## Films that contain germanium screened by work function

This search looks among 9 films that contain germanium for a work function of 4.35 eV within 0.05 eV. Candidates are taken one by one, and each is calculated with PBEsol in Quantum ESPRESSO 7.5. From earlier calculations we already know the mean nearest-neighbour distance of every candidate, as the following table shows.

```
candidate        crystal structure    film  mean nearest-neighbour distance (Å)
TiTaSi2Ge2(100)                 C2   8.5 Å                                 2.58
HfCuGe(001)                 I4/mmm  20.0 Å                                 2.59
Hf2Ge(101)                  I4/mcm   6.1 Å                                 2.73
SrPd2Ge2(100)               I4/mmm   6.6 Å                                 2.61
Pt2SiGe(010)                Pmc2_1  12.1 Å                                 2.41
PdPtGe2(010)                Pmn2_1  11.4 Å                                 2.49
Hf3Ge2(100)                 P4/mbm   7.1 Å                                 2.68
NiPtGe2(010)                Pmc2_1   6.0 Å                                 2.39
MnCoGe(11-20)             P6_3/mmc   6.0 Å                                 2.40
```

For films that contain germanium, earlier results suggest that the work function is mostly smaller where the mean nearest-neighbour distance is larger. We use this as a guide.

The first candidate is NiPtGe2(010), and its work function comes out as 4.79 eV.

This is too high, so we move to a crystal with a larger mean nearest-neighbour distance: PdPtGe2(010), with 2.49 Å. It gives 4.70 eV.

Because the last result is too high, the next choice is HfCuGe(001), a crystal with a larger mean nearest-neighbour distance (2.59 Å). It gives 3.48 eV.

Because the last result is too low, the next choice is TiTaSi2Ge2(100), a crystal with a smaller mean nearest-neighbour distance (2.58 Å). It gives 4.38 eV.

This crystal meets the target within the tolerance, and no further candidates need to be checked.